Determination of the biaxial strain in the (0001) plane at which Al3Ga3As2N4 (P3m1) attains a specified density

The task is to find the biaxial strain in the (0001) plane at which Al3Ga3As2N4 (P3m1) has a density of 4.816 g/cm³, to within 0.010 g/cm³. The answer is sought through PBEsol calculations in Quantum ESPRESSO 7.5. Only the settings 0, +0.8, +1.6 and +2.4 % may be used for the runs.

The first calculation, at +1.6 %, yields 4.735 g/cm³. The search has so far produced a value that is too low. Because stretching a crystal usually lowers its density, it proceeds to +0.8 %, where the result is 4.783 g/cm³. Linear estimation from the last two runs suggests +0.25 %. Taking the nearest available setting, 0 %, one obtains 4.836 g/cm³. The target of 4.816 g/cm³ lies between the results for 0 % and +0.8 %, which are neighbouring settings, but neither falls within the tolerance. The closer of the two is 0 %, at 4.836 g/cm³. A linear interpolation between them reaches the target at about +0.30 %.